Which of these 8 films with (10-11) faces has a surface energy of 0.262 J/m²? We accept anything within 0.040 J/m² and check candidates one by one with PBE calculations in GPAW. Each candidate's mean nearest-neighbour distance is already known from earlier calculations, and the table collects them:

```
candidate	crystal structure	film	mean nearest-neighbour distance (Å)
Cu(10-11)	hcp	3.9 Å	2.5163
Bi(10-11)	R-3m	7.5 Å	3.1233
Te(10-11)	P3_121	9.5 Å	2.8738
BaCd2As2(10-11)	P-3m1	7.1 Å	2.8148
In(10-11)	R-3m	11.5 Å	3.2504
Al2O3(10-11)	R-3c	7.9 Å	1.7906
Sc2O3(10-11)	R-3c	4.4 Å	1.9992
BaCd2Sb2(10-11)	P-3m1	3.7 Å	2.9813
```

For films with (10-11) faces, earlier results suggest that a larger mean nearest-neighbour distance mostly goes with a lower surface energy. That tells us which candidate to try. Starting with Al2O3(10-11), the surface energy is 1.993 J/m². The result exceeds the target, so a larger mean nearest-neighbour distance is needed. Bi(10-11) has 3.1233 Å and gives 0.239 J/m². This result is close enough to 0.262 J/m², which makes it the crystal we were after.